The question is at which share of Ti replaced by Mo the density of states near the Fermi level of HfTiN2 (P-6m2) comes to 0.376 states/eV per atom to within 0.010 states/eV per atom. It is answered by calculations with rSCAN in VASP 6.6.1. Before these calculations, all structures were relaxed with LDA. No setting other than 0, 33.3, 66.7 and 100 % can be used in the runs.

Starting at 33.3 %, the calculation yields 0.336 states/eV per atom.

Too low. To learn which direction raises it, the next run is at 100 %, which gives 0.506 states/eV per atom.

The target therefore lies between the results at 33.3 % and 100 %, so the next run is at 66.7 %, between the two. It gives 0.378 states/eV per atom.

This meets the target of 0.376 states/eV per atom within the tolerance, and the search stops here.

Exactly 0.376 states/eV per atom would, by interpolation, correspond to about 65.1 %.